Identifying, among crystals of space group P4/nmm, a crystal with a specified density

To find a crystal with a density of 7.097 g/cm³, within 0.090 g/cm³, among 8 crystals of space group P4/nmm, the candidates are calculated successively with PBEsol in VASP.

The following table lists the candidates together with their known mean atomic mass.

```
candidate  mean atomic mass (u)
BaZnSbF                      86
CaMnSi                       41
ScGaN2                       36
BaHI                         88
LiAgSe                       65
BaAgTeF                      98
LaPdSb2                     122
GdNiSi                       81
```

Among crystals of space group P4/nmm, a higher mean atomic mass has in earlier results mostly gone together with a higher density. The search draws on this tendency. The search begins with BaHI, whose density is calculated to be 5.363 g/cm³. Being too low, this value points to a crystal with a higher mean atomic mass. LaPdSb2, with 122 u, is calculated next and gives 8.171 g/cm³. To lower the result, the search moves to a lower mean atomic mass, selecting BaAgTeF (98 u). The value obtained is 6.830 g/cm³. On the basis of the results obtained so far and the criterion that guided the search, the desired crystal would be expected to have a mean atomic mass between 98 u and 122 u. None of the remaining candidates falls within this interval, and the search therefore ends without a match. The closest result was that of BaAgTeF, at 6.830 g/cm³.